The question is at which biaxial strain in the (0001) plane the density of states near the Fermi level of PtBi2 (P31m) reaches 0.426 states/eV per atom, to within 0.005 states/eV per atom. We answer it by calculation with PBEsol in SIESTA 5.4.2. Before these calculations, the structures had been relaxed with a different method, PBE. It is worth stating the constraint explicitly: the only settings available for runs are -1.2, 0, +1.2 and +2.4 %.

The first calculation is done at 0 %. It gives 0.414 states/eV per atom.

The value is below the target. With a single point the direction is not yet known, so a second run follows at +1.2 %. It gives 0.439 states/eV per atom. No available setting meets the tolerance. The target of 0.426 states/eV per atom lies between the results for the neighbouring settings 0 % and +1.2 %, yet both miss it by too much. The nearest is 0 %, with 0.414 states/eV per atom, and linear interpolation places the target at roughly +0.6 %.